### Tuning the mean nearest-neighbour distance of HfTi2Pb3O9 (Cmmm) through the pressure

The aim of this part of the work was to locate the pressure for which the mean nearest-neighbour distance of HfTi2Pb3O9 (Cmmm) equals 2.086 Å within a tolerance of 0.001 Å. The calculations were carried out with PBEsol in VASP. Since runs are possible only at 0, 2, 4 and 8 GPa, the answer is restricted to these values.

We began at 0 GPa, where the calculation yields 2.091 Å.

It is known that pressure usually brings the atoms closer together. As the current result was too high, this pointed to 2 GPa as the next setting, and the run there gave 2.086 Å.

This is close enough to the target of 2.086 Å to fall within the tolerance, which ended the search.